This section searches 16 crystals that contain arsenic for a formation energy of -0.566 eV/atom within 0.030 eV/atom, calculating one candidate at a time with WC in GPAW. The table below gives the known mean atomic mass of every candidate.

```
candidate              mean atomic mass (u)
Al4As3P (Amm2)                           45
Al3AgAs2Se2 (P-4m2)                      62
In3AgAs2Se2 (P-4m2)                      95
AlGaSbAs (R3m)                           73
Al3Sb2As (I-4m2)                         67
GaIn2As3 (P3m1)                          87
GaIn2Sb2As (Imm2)                       103
Zn2AsI (R3m)                             83
In3SbAs2 (P3m1)                         103
CsZn4AsN2 (P4/mmm)                       62
ZrCoAs (half-Heusler)                    75
GaAlAs2 (P4/mmm)                         62
Al3GaAs2P2 (P-4m2)                       45
ScAsO4 (Cmmm)                            31
CaFe2As2 (I4/mmm)                        60
AlGa2Sb2As (P3m1)                        81
```

Among crystals that contain arsenic, a higher mean atomic mass has mostly gone with a higher formation energy in earlier results, and the choice is made accordingly.

The search begins with GaIn2As3. Its formation energy is -0.217 eV/atom. Being above the target, the result points to a crystal with a lower mean atomic mass. For AlGaSbAs, with 73 u, the calculation gives -0.204 eV/atom. The result for AlGaSbAs moved away from the target, contrary to the rule of thumb, so the mean atomic mass alone does not determine the outcome. The search continues. Being above the target, the result points to a crystal with a lower mean atomic mass. For CaFe2As2, with 60 u, the calculation gives -0.583 eV/atom. This crystal is therefore the one sought, and the search ends.